The question is which of 10 crystals that contain gallium reaches a minimum direct gap of 1.15 eV, within 0.10 eV. Each candidate is calculated in turn, with evGW0@PBEsol in VASP. The crystal structures were relaxed beforehand with r2SCAN, a different method.

The table gives the known mean atomic mass of each candidate.

```json
[
  {"candidate": "AlGaIn2P4", "structure": "R3m", "mean atomic mass (u)": 56.3},
  {"candidate": "Ga2BAs2P", "structure": "Imm2", "mean atomic mass (u)": 55.2},
  {"candidate": "Ga7As3P4", "structure": "R3m", "mean atomic mass (u)": 59.8},
  {"candidate": "GaP", "structure": "wurtzite", "mean atomic mass (u)": 50.3},
  {"candidate": "GaTlSe2", "structure": "I4/mcm", "mean atomic mass (u)": 108.0},
  {"candidate": "GaAl3As4", "structure": "P-43m", "mean atomic mass (u)": 56.3},
  {"candidate": "Al3GaSb4", "structure": "P-43m", "mean atomic mass (u)": 79.7},
  {"candidate": "GaPbBO4", "structure": "Pnma", "mean atomic mass (u)": 50.2},
  {"candidate": "Be2GaCuS4", "structure": "I-42m", "mean atomic mass (u)": 34.9},
  {"candidate": "GaAl3N4", "structure": "P3m1", "mean atomic mass (u)": 25.8}
]
```

For crystals that contain gallium, earlier results link mean atomic mass and minimum direct gap. A higher mean atomic mass mostly comes with a smaller minimum direct gap. The choice below follows this.

Run 1 is for GaAl3N4. It gives 5.10 eV. Above the target. Next candidate: Al3GaSb4, with a higher mean atomic mass of 79.7 u. Result: 1.33 eV. The last result is too high, so the search moves to a higher mean atomic mass. GaTlSe2 (108.0 u) gives 1.16 eV. It matches 1.15 eV within the tolerance. The search ends with this crystal.